**Selection of a crystal with a required density from crystals of space group P4/mmm**

From a set of 14 crystals of space group P4/mmm, a crystal with a density of 7.515 g/cm³ (tolerance 0.300 g/cm³) is sought. The calculations are carried out with MACE-MPA-0 in MACE, for one candidate at a time. The table below gives the known mean atomic mass for every candidate.

```
candidate   mean atomic mass (u)
Ba2NbSbO6                     59
Ba2TiPbO6                     63
Zn2AlNi3                      56
NaLiO2                        15
LaBi2BrO4                     88
Fe4Co3Rh                      63
TaVN2                         65
Ca2TiSnO6                     34
LiSbS2                        48
Ge2SnPbSe4                    98
LiAlO2                        16
SrNb2PbO6                     58
CoMoSi2                       53
MnNi6Pt5                     115
```

The search is guided by earlier results for crystals of space group P4/mmm: in these, a higher mean atomic mass is mostly accompanied by a higher density.

The initial calculation, for TaVN2, returns 11.031 g/cm³. With the value too high, LiSbS2 is chosen next for its lower mean atomic mass of 48 u. The calculation returns 4.006 g/cm³. From the last two results, a linear estimate suggests a mean atomic mass of about 56 u. The nearest candidate still available is Zn2AlNi3, with a mean atomic mass of 56 u. It returns 7.625 g/cm³. This is close enough to the target of 7.515 g/cm³, and the search concludes with this crystal after three runs.